Selecting a crystal by shear modulus from crystals of space group P3

Which of 11 crystals of space group P3 has a shear modulus of 75.73 GPa, within 3.00 GPa? We calculate the shear modulus for one candidate at a time with SevenNet-l3i5 in SevenNet 0.13.0.

The following table lists the formation energy for each candidate, taken from earlier calculations.

```
candidate	formation energy (eV/atom)
K3S2O	-1.030
Zn6Te4SeS	-0.535
SrAlGaGe2O8	-2.234
AlGaI6O18	-0.745
Ta3Mo3C2N	-0.437
Ta2NbC3	-0.115
Hf3Ta3C2N	-0.759
Ta3V3C2N	-0.618
Mg4Ta2O9	-2.569
Ta3W3C2N	-0.338
Mg6Te4SeS	-1.012
```

Among crystals of space group P3, a higher formation energy mostly goes with a higher shear modulus, according to earlier results. The search uses this to choose among the candidates. A calculation on Mg6Te4SeS opens the search and returns 14.09 GPa. Too low, so we turn to Ta2NbC3, whose formation energy of −0.115 eV/atom is higher. It gives 77.25 GPa. This crystal is the one the search looks for, so the search ends here.